This memo tracks a search: for Bi5SbS9 (single layer), what biaxial strain in its plane brings the band gap to 0.829 eV within 0.010 eV? Each run uses PBE in FLEUR. Keep in mind that the calculations can only be done at 0, +1, +2 and +3 %.

First up is 0 %, giving 0.915 eV.

Too high at the very first setting, which was already at the edge of the range. So the search can only continue on one side, and +2 % is the next stop. It returns 0.762 eV.

The straight line through the two most recent runs hits the target around +1.1 %. At +1 %, the nearest available setting, we get 0.832 eV.

Close enough to the target of 0.829 eV, so we are done after three runs.

The runs described above are gathered in the following table, listed in the order they were run.

| strain (%) | band gap (eV) |
|---|---|
| 0 | 0.915 |
| 2 | 0.762 |
| 1 | 0.832 |